**Nb2C (CdI2 type): locating a target mean nearest-neighbour distance as a function of thickness of a film with (10-10) faces**

A target mean nearest-neighbour distance of 2.160 Å for Nb2C (CdI2 type), within 0.002 Å, is approached by varying the thickness of a film with (10-10) faces, with each run computed using PET-OMAD-S in UPET 0.3.1. Runs could be performed at 5.4, 10.9, 16.3 and 21.7 Å only.

The first run, at 21.7 Å, gives 2.164 Å. The value from the first run at an extreme setting was found to be too high, which left settings on one side only. 10.9 Å was taken next and gave 2.148 Å. The results at 10.9 Å and 21.7 Å lie on either side of the target, so 16.3 Å is chosen next. It yields 2.159 Å. With this value, the target of 2.160 Å is reached within the tolerance after three runs, and the search was stopped.